We look for the biaxial strain in the (10-10) plane at which the volume per atom of Ag5Sn (R32) reaches 18.805 Å³, within 0.030 Å³, and answer this with HSE12s calculations in the unnamed code. At present the workflow accepts just the settings 0, +1.2, +2.4 and +3.6 %.

The first run, at 0 %, gives 18.726 Å³. The last run leaves the value too low. It is known that stretching a crystal usually gives it more volume. Accordingly, the next run takes +1.2 %, giving 18.821 Å³. The value is close enough to 18.805 Å³, so no further runs follow.